Calculations with PBE in Quantum ESPRESSO were run for Zr7HfN8 (I4/mmm) to find the strain along [100] under uniaxial stress giving a density of 8.041 g/cm³, within 0.008 g/cm³. Runs could be carried out only at -1, 0, +1 and +2 %.

The search began with a run at 0 % and a result of 7.990 g/cm³. The result was too low, and it is known that stretching a crystal usually lowers its density. The search therefore moved to -1 %, which gave 8.046 g/cm³. This met the requirement, and no further runs were made.